Screening crystals of three elements by mean nearest-neighbour distance

Among 15 crystals of three elements, I looked for one with a mean nearest-neighbour distance of 1.9015 Å, within 0.0300 Å, calculating the mean nearest-neighbour distance with PBEsol in the unnamed plane-wave code for one candidate at a time. The table below lists the mean atomic mass of each candidate, which was known beforehand:

```
candidate          mean atomic mass (u)
CuAgCl2 (R-3m)                     60.6
Pb5SeS4 (C2/m)                    124.3
SrHfP2 (R-3m)                      82.0
Ti3NbSi4 (Pmmm)                    43.6
KLiO (I4/mmm)                      20.7
PtSn3P2 (P1)                      102.2
SrTiGa4 (P6/mmm)                   69.1
K2TiF6 (P-3m1)                     26.7
TiNbO4 (Cm)                        34.1
Al2CoB6 (R-3m)                     19.8
Fe3Ni8Pt (C2/m)                    69.3
TiTa3Si8 (C222)                    67.9
NbBiO4 (Cmc2_1)                    61.0
Ti4NiRu5 (P4/mmm)                  75.6
Hf2Nb3N5 (R-3m)                    70.6
```

Among crystals of three elements, a higher mean atomic mass has mostly gone together with a larger mean nearest-neighbour distance in earlier results, and this guided the search. The first candidate was Fe3Ni8Pt, for which the mean nearest-neighbour distance came out as 2.4660 Å. The result being too high, the next candidate was Al2CoB6, which has a lower mean atomic mass (19.8 u). It gave 1.9158 Å. This is the crystal sought. The search took two runs in total.